**Screening films with (11-20) faces by ionisation energy**

Which of 12 films with (11-20) faces has an ionisation energy of 5.582 eV, within 0.090 eV? Candidates are calculated one by one with PBEsol+D3 in SIESTA. All structures were relaxed with PBEsol before these calculations. Earlier calculations supply band gap for all candidates, listed below.

```
candidate	crystal structure	film	band gap (eV)
Zn2CdSe2S(11-20)	P3m1	8.1 Å	2.079
CsLuS2(11-20)	P6_3/mmc	9.9 Å	1.962
AlInO3(11-20)	R3c	7.7 Å	1.792
Be3Si3AsP5(11-20)	–	11 Å, As at the surface	0.165
B10As2P3N5(11-20)	–	7 Å, As at the surface	0.206
Al2O3(11-20)	R-3c	7.2 Å	3.161
AlIn3P4(11-20)	P3m1	4.1 Å	2.025
Be3Si3SbP5(11-20)	–	11 Å, Sb at the surface	0.210
Al4GaP5(11-20)	R3m	7.7 Å	1.231
GaBiO3(11-20)	R3c	11.0 Å	2.338
Mg3P2(11-20)	P-3m1	10.3 Å	0.841
AlGa2As2P(11-20)	P3m1	4.0 Å	1.782
```

Earlier results on films with (11-20) faces show a trend: where band gap is larger, ionisation energy is mostly higher. Candidates are chosen with this in mind.

Starting point GaBiO3(11-20), result 6.424 eV. The result is above target, so Al4GaP5(11-20), with a smaller band gap of 1.231 eV, is next. It gives 5.518 eV. Target met. This crystal ends the search after two runs.